### Screening crystals of two elements for a target product of resistivity and mean free path

We want to find, among 12 crystals of two elements, one whose product of resistivity and mean free path is 14.59 ×10⁻¹⁶ Ω m² to within 0.80 ×10⁻¹⁶ Ω m². Each candidate is calculated in turn with PBEsol in the unnamed plane-wave code. The table below collects the volume per atom for every candidate, taken from earlier calculations.

| candidate | volume per atom (Å³) |
|---|---|
| TaAs (P-62m) | 19.54 |
| TaW (P4/mmm) | 16.55 |
| VW (CsCl type) | 14.16 |
| Ag2Pt (CdI2 type) | 15.86 |
| Co2P (antifluorite) | 11.02 |
| Nb3C2 (P-3m1) | 12.78 |
| VSb2 (I4/mcm) | 19.49 |
| GaTe (rock salt) | 24.41 |
| SrGa4 (I4/mmm) | 20.53 |
| PtMo (Pmma) | 14.88 |
| SrSi (Cmcm) | 26.73 |
| CoRu2 (P-62m) | 12.30 |

For crystals of two elements, earlier results suggest that the volume per atom and the product of resistivity and mean free path mostly rise together, so those with a larger volume per atom tend to have a larger product of resistivity and mean free path. This guides the choice.

For VW, the first candidate, the calculation yields 5.87 ×10⁻¹⁶ Ω m². Because the result is too low, we choose VSb2 next, whose volume per atom of 19.49 Å³ is larger. Its value is 14.98 ×10⁻¹⁶ Ω m². This is the crystal we were looking for, so the search ends here, after two runs.